The biaxial strain in the (001) plane giving a mean nearest-neighbour distance of 2.343 Å ± 0.002 Å for ZnCdCu4Sn2S8 (C2) is sought. Runs are made with r2SCAN in VASP. The available settings are limited to -2, -1, 0, +1 and +2 %.

The first run is made at 0 %. Result: 2.333 Å. Because stretching a crystal usually moves its atoms apart, and the value obtained so far is too low, the search was moved to +2 %. This run gave 2.353 Å. By a straight line through the two latest results, the target lies at about +1.0 %. The run at +1 %, nearest to it, gives 2.343 Å. The value is within the tolerance, and the search was stopped here, after three runs.

All runs are collected below in the order performed.

```json
[
  {"strain (%)": 0, "mean nearest-neighbour distance (Å)": 2.333},
  {"strain (%)": 2, "mean nearest-neighbour distance (Å)": 2.353},
  {"strain (%)": 1, "mean nearest-neighbour distance (Å)": 2.343}
]
```